This brief seeks the pressure that brings the lattice parameter a of TiSiO4 (P2/c) to 5.144 Å within 0.004 Å, using PBEsol in SIESTA 5.4.2. Only the following settings can be calculated: 0, 4, 8 and 16 GPa.

A first run at 0 GPa yields 5.166 Å. 4 GPa is chosen next because the value is too high and pressure usually shortens the lattice parameters. It gives 5.145 Å. This is within the tolerance, so the search ends.